We want the thickness of a film with (11-20) faces at which TaMoCN (P-6m2) has a mean nearest-neighbour distance of 2.090 Å, within 0.002 Å. To find it, runs are made with PET-OMAD-S in UPET. Calculations can be run only at the following settings: 5.4, 7.2, 9 and 10.8 Å.

Starting at 7.2 Å, we obtain 2.051 Å. This is below the target. With only one result, the direction is not yet known, so a second run at 9 Å is needed. It yields 2.041 Å.

The last step led away from the target, so we change direction and run at 5.4 Å. The result is 2.089 Å. The result falls within the tolerance, so no further runs are needed. In all, three runs were made.